**Screening of crystals of three elements for a target mean nearest-neighbour distance**

Which of 12 crystals of three elements has a mean nearest-neighbour distance of 1.897 Å, within 0.050 Å? Candidates were calculated one at a time using PBEsol in GPAW 26.7.0.

The mean atomic mass was known for each candidate in advance:

| candidate | structure | mean atomic mass (u) |
|---|---|---|
| Na2SnSe3 | P-1 | 66.93 |
| Ti7NiSi8 | Pm | 38.65 |
| Ga4SbAs3 | Cmc2_1 | 78.18 |
| ZrGeO4 | Pmn2_1 | 37.98 |
| ScTaGe4 | F222 | 86.07 |
| CaSnTe2 | P4/mmm | 103.50 |
| Sn2TeSe | P4/mmm | 111.00 |
| CdHg3S4 | P-43m | 105.30 |
| SiSn3C2 | Cm | 68.04 |
| TaMoB4 | Pmmm | 53.36 |
| Ga2SbAs | R3m | 84.03 |
| Si5SnC6 | Cm | 27.60 |

Among crystals of three elements, earlier data showed mean atomic mass and mean nearest-neighbour distance mostly rising together: a higher mean atomic mass usually meant a larger mean nearest-neighbour distance. Candidates were picked accordingly.

A first calculation for Ga2SbAs returned 2.513 Å. Too high. The next candidate, Ti7NiSi8, had a lower mean atomic mass (38.65 u) and gave 2.445 Å. With the result too high, the search moved to a lower mean atomic mass: Si5SnC6 (27.60 u), which gave 1.900 Å. This crystal satisfied the criterion, and the search was closed.